### Finding a crystal with a chosen density among crystals that contain carbon

Which of 14 crystals that contain carbon has a density of 5.877 g/cm³, within 0.200 g/cm³? To answer this, the density is calculated for one candidate at a time with LAK in VASP 6.6.1. The search is guided by the mean atomic mass, known for all candidates and given below.

| candidate | structure | mean atomic mass (u) |
|---|---|---|
| ZrTi3C4 | Cmmm | 35 |
| Ge3Sn2C3 | P3m1 | 61 |
| TiNbC2 | R-3m | 41 |
| Hf2Ti3C2N3 | I4/mmm | 57 |
| Nb2PC | P6_3/mmc | 57 |
| HfAlC2 | R-3m | 57 |
| Zr4P4C | I4/mmm | 56 |
| HfTaCN | R3m | 96 |
| Zn3FeC4 | Immm | 38 |
| ZrHfC2 | P4/mmm | 73 |
| Ti2Ta2NbC5 | Imm2 | 61 |
| MgAg2C2O6 | R-3 | 33 |
| V2WC3 | P-62c | 54 |
| KSeCN | Pbcm | 36 |

For crystals that contain carbon, previous results indicate that the mean atomic mass and the density tend to rise together, a higher mean atomic mass mostly accompanying a higher density. The next candidate is chosen with this in mind.

The search starts with ZrTi3C4, which gives 5.268 g/cm³. Since the result falls short of the target, Zn3FeC4 is chosen next for its higher mean atomic mass of 38 u. Its value is 6.054 g/cm³. The crystal sought has therefore been found, after two runs.